The task was to set the biaxial strain in the (001) plane so that WO3 (P-42_1m) had a strain normal to the plane of -1.423 %, within 0.300 %. Calculations with PBE in VASP answered it. We could run the calculations at -2, -1, +1 and +2 % and at no other settings.

We started at -2 %. The result was 3.110 %. A crystal that is stretched in a plane usually gets thinner across it. The value so far was too high, so this fixed the side to search. We ran -1 % and obtained 1.408 %.

A straight line through the last two runs reached the target at about +0.7 %. The nearest available setting was +1 %. It gave -1.355 %. The result was close enough to the target of -1.423 %. The search ended after three runs.